Which of 10 crystals of space group F-43m has a formation energy of -0.36 eV/atom, within 0.06 eV/atom? The formation energy is calculated for one candidate at a time with MACE-MPA-0 in MACE.

From earlier calculations, the candidates have the following mean nearest-neighbour distances.

| candidate | mean nearest-neighbour distance (Å) |
|---|---|
| BaNaNbBiO6 | 2.238 |
| K2MgPbO4 | 2.404 |
| NbFeCoSi | 2.508 |
| Cr4InAuS8 | 2.424 |
| K2MgGeO4 | 2.213 |
| Zn8SeS6O | 2.253 |
| CoNiRh4S8 | 2.228 |
| K2MgSnO4 | 2.367 |
| ScNbIr6B | 2.247 |
| HfZn4SnO8 | 2.034 |

The choice is guided by earlier results for crystals of space group F-43m, in which the formation energy is mostly higher where the mean nearest-neighbour distance is larger.

1. The first calculation, of HfZn4SnO8, yields -1.93 eV/atom.
2. Too low, so the search turns to a larger mean nearest-neighbour distance, choosing K2MgSnO4 (2.367 Å), which gives -1.82 eV/atom.
3. To raise the result, NbFeCoSi, with a larger mean nearest-neighbour distance of 2.508 Å, is calculated next: -0.37 eV/atom.

This crystal is therefore the one sought, and the search ends.